The question addressed is which thickness of a film with (100) faces brings the mean nearest-neighbour distance of LiSiNO (Pca2_1) to 1.6982 Å, within 0.0009 Å. Answers are obtained from PET-OMat-S+D3(BJ) calculations carried out in UPET 0.3.1. Within this study, a crystal can be evaluated at 5.2, 7.8, 10.4 and 13 Å only.

The initial setting is 5.2 Å. This gives 1.6817 Å. The first run lay at the limit of the available settings, and its value is too low. Of the settings left, 10.4 Å is taken next. The result is 1.6949 Å.

The last step brought the value closer but fell short, so the setting is advanced to 13 Å. The result is 1.6988 Å. The result lies within the tolerance, so the search is concluded.